Let's find a crystal among 9 crystals of space group Cm whose effective electron mass is 0.21 mₑ, within 0.01 mₑ. We run SIESTA with PW91 on one candidate at a time. The crystal structures were relaxed beforehand with PBE, and these calculations start from those structures. From earlier calculations, we already know the band gap of each candidate:

```
candidate,band gap (eV)
ZnSn2PbO6,1.9
AlGa3O6,2.4
Al6Sb3As2P,0.5
Si9Ge5,0.6
ScAl2GaIn2N6,1.5
AlInO3,1.5
AlGa4As5,0.5
ScGa3O6,2.4
In2Cd3GeO8,0.3
```

To choose the next candidate, we lean on earlier results for crystals of space group Cm, which show that those with a larger band gap mostly have a larger effective electron mass. Our first choice is ScGa3O6, and we get 0.29 mₑ. Too high. ZnSn2PbO6, whose band gap is 1.9 eV, is smaller in band gap and gives 0.43 mₑ. That went the wrong way: ZnSn2PbO6 took us away from the target. The band gap is only a rough guide. Since the value exceeded the target, Al6Sb3As2P was chosen for its smaller band gap of 0.5 eV. The result was 0.12 mₑ. As the result falls short of the target, ScAl2GaIn2N6, with a larger band gap of 1.5 eV, is calculated next and gives 0.21 mₑ. So this crystal is the one we wanted, and we are done.